At which thickness of a film with (0001) faces does CdSnO3 (R-3) have a band gap of 1.738 eV, within 0.040 eV? This is determined with PBE+D3 calculations in CP2K 2026.2. All structures had been relaxed with PBEsol before these calculations. Only the following settings are available for runs: 5, 10, 15 and 20 Å.

The first run, at 5 Å, gives 2.103 eV. The first run already used a setting at the end of the range, and its value came out too high. That leaves only the settings on one side of it, so the next run uses 10 Å. It gives 1.734 eV. The target is met within the tolerance, which ends the search.